**Searching sheets that contain selenium for a chosen electron affinity**

Here the task was to find, among 12 sheets that contain selenium, a crystal with an electron affinity of 5.8 eV (tolerance 0.1 eV). We worked through them one by one with LDA calculations in SIESTA. From earlier calculations we already had the band gap of each candidate, listed below.

```
candidate	form	band gap (eV)
Sc2TeSe2	single layer	0.92
VReSe4	single layer	1.12
Bi2Te2Se	3 layers	0.37
As2Se3	3 layers	0.31
GeSnSe4	single layer	0.21
Bi2Se3	2 layers	0.43
WTeSe	2 layers	1.10
Ga3Se2S	single layer	2.34
Hf3TeSeS4	single layer	0.49
Ti2Tl2AsPSe10	single layer	0.82
W2Se3S	2 layers	1.33
Tl2Se	single layer	1.04
```

For sheets that contain selenium, earlier results suggested that when the band gap was larger, the electron affinity was mostly smaller. That steered the choice.

Our first calculation was for Bi2Se3 and gave an electron affinity of 5.5 eV.

Since the result was below the target, we moved to a smaller band gap and took As2Se3 (0.31 eV), which gave 5.1 eV.

As2Se3 broke the rule of thumb and moved away from the target, so more than band gap was at play. The search went on. Since the result was below the target, we moved to a smaller band gap and took GeSnSe4 (0.21 eV), which gave 5.7 eV.

That matched the target of 5.8 eV, and the search ended after three runs.